# Setting the lattice parameter b of Ti3Cr2N5 (C2/m) by varying the share of Ti replaced by V

The question is which share of Ti replaced by V gives Ti3Cr2N5 (C2/m) a lattice parameter b of 2.94 Å, with a tolerance of 0.01 Å. PET-OMat-S calculations in UPET 0.3.1 settle it. The choice is limited to 0, 33.3, 66.7 and 100 %, since calculations are possible at these settings and at no others.

First, 33.3 %: the run gives 2.97 Å. That is too high, and one run does not show which way to go, so a second run follows at 100 %. It gives 2.92 Å. A straight line through the last two runs reaches the target at about 73 %. The nearest available setting, 66.7 %, gives 2.94 Å. That result is within the tolerance, and the search stops after three runs.

The following table gathers these runs in the order in which they were made.

| share replaced (%) | b (Å) |
|---|---|
| 33.3 | 2.97 |
| 100 | 2.92 |
| 66.7 | 2.94 |